The search for a specified formation energy among crystals of space group P4/mmm that contain bismuth

Using r2SCAN in GPAW, we calculate the formation energy of one candidate after another from 12 crystals of space group P4/mmm that contain bismuth until one comes within 0.03 eV/atom of -0.27 eV/atom.

The table below gives the mean atomic mass of each candidate, which is known in advance.

\begin{tabular}{lr}
\hline
candidate & mean atomic mass (u) \\
\hline
Li2BiSbS4 & 59.1 \\
GaPt6Bi & 181.1 \\
LiBi & 108.0 \\
Li6BiSb & 46.5 \\
BiSb & 165.4 \\
GaInBi2 & 150.6 \\
AgBiTe2 & 143.0 \\
LiBiS2 & 70.0 \\
Mg4PbBi2P2 & 87.1 \\
BaPd2Bi2 & 153.6 \\
CaSnBi2 & 144.2 \\
ScBi2S4I & 89.8 \\
\hline
\end{tabular}

The choice is guided by earlier results for crystals of space group P4/mmm that contain bismuth, in which those with a higher mean atomic mass mostly have a higher formation energy as well.

1. For the first candidate, BaPd2Bi2, the formation energy comes out at -0.57 eV/atom.
2. As the result lies below the target, the next choice is GaPt6Bi, with a higher mean atomic mass of 181.1 u. It gives -0.26 eV/atom.

This is the crystal that was sought, so the search stops after two runs.